# How I found the pressure for a chosen lattice parameter c in Ti2InC (P6_3/mmc)

I searched for the pressure at which the lattice parameter c of Ti2InC (P6_3/mmc) comes to 13.9569 Å, with a tolerance of 0.0200 Å, running CHGNet 0.3.0 in the chgnet package. Runs are only possible at 0, 3, 6, 9 and 12 GPa, so I'll stick to those.

First I tried 12 GPa. That gives 13.8900 Å. The current value is too low. I went to 6 GPa because pressure usually shortens the lattice parameters, and that run returned 14.0388 Å. A straight line through the last two runs reaches the target at about 9.3 GPa. The nearest setting I can use is 9 GPa, which gives 13.9623 Å. Since this is within the tolerance, I ended the search here.